For ZnSe (zinc blende), the pressure is sought at which the mean nearest-neighbour distance amounts to 2.4715 Å, with a tolerance of 0.0030 Å. Calculations with PET-OMat-S in UPET serve to find it. The settings open to calculation are restricted to 0, 1, 2 and 4 GPa.

A value of 2.4854 Å results from the first run, at 0 GPa.

The value obtained so far is too high. Since pressure usually brings the atoms closer together, the next run is made at 2 GPa, which gives 2.4579 Å.

If the last two runs are joined by a straight line, the target is reached at about 1.0 GPa. The nearest setting that can be used is 1 GPa, where the value is 2.4712 Å.

The tolerance is thereby met, and no further runs are needed.